Worked exercise: setting the lattice parameter b of ZrTi3N4 (C2/m) through the share of Ti replaced by Hf

Using PBE in CP2K 2026.2, we searched for the share of Ti replaced by Hf at which the lattice parameter b of ZrTi3N4 (C2/m) equalled 3.067 Å within 0.007 Å. Only 0, 33.3, 66.7 and 100 % were open to calculation, so the answer had to be chosen from among these values.

Starting at 33.3 %, we found 3.131 Å. The value was too high. Since one run could not tell us the direction, we tried 100 % next and obtained 3.201 Å.

The result had moved away from the target, so 0 %, on the opposite side, was tried next, with 3.070 Å as the result. With 3.070 Å at 0 %, the target of 3.067 Å was met after three runs.